Density of InBPN (P3m1) as a function of biaxial strain in the (0001) plane

At which biaxial strain in the (0001) plane does InBPN (P3m1) attain a density of 5.32 g/cm³, to within 0.01 g/cm³? This was determined from PBEsol calculations performed with GPAW 26.7.0. Calculations are available only at the following settings: -2.4, -1.6, -0.8 and 0 %.

At 0 %, the calculation gives 5.18 g/cm³. It is known that stretching a crystal usually lowers its density. As the value so far was too low, the search moved to -1.6 %, where the result was 5.32 g/cm³. The tolerance is thus satisfied, and the search terminates after two runs.